The volume per atom of TaNbO5 (Pm) should come to 14.101 Å³, within 0.006 Å³. The question is which strain along [100] under uniaxial stress achieves this. Runs with PBE in VASP 6.6.1 are used to find out. Only -2.25, -1.5, -0.75 and 0 % can be used. Other settings are not available for runs.

At -2.25 %, the first calculation gives 13.980 Å³.

The value so far is too low. It is known that stretching a crystal usually gives it more volume. The next setting is therefore -1.5 %. It gives 14.020 Å³.

The last two runs suggest, on a straight line, a setting of about +0.02 %. The nearest available one is 0 %. At 0 %, the value is 14.103 Å³.

This lies within the tolerance. The search took three runs.

The runs above are summarized in the table below. They are listed in the sequence in which they were run.

| strain (%) | volume per atom (Å³) |
|---|---|
| -2.25 | 13.980 |
| -1.5 | 14.020 |
| 0 | 14.103 |